The study seeks the biaxial strain in its plane at which Mo2TeSe2S (single layer) has a work function of 5.062 eV, within 0.010 eV. We run PBE in GPAW to find it. Runs are available at 0, +0.75, +1.5 and +3 % and at no other setting.

A first calculation at +3 % gives 5.151 eV. The opening run at the edge of the range returns a value above the target. That leaves settings on one side only, and +0.75 % comes next, with a result of 5.000 eV. A straight line through the last two runs reaches the target at about +1.67 %. The nearest available setting, +1.5 %, gives 5.060 eV. That meets the target of 5.062 eV within the tolerance, and the search stops after three runs.

The table that follows summarizes the runs above, ordered as we make them.

| strain (%) | work function (eV) |
|---|---|
| 3 | 5.151 |
| 0.75 | 5.000 |
| 1.5 | 5.060 |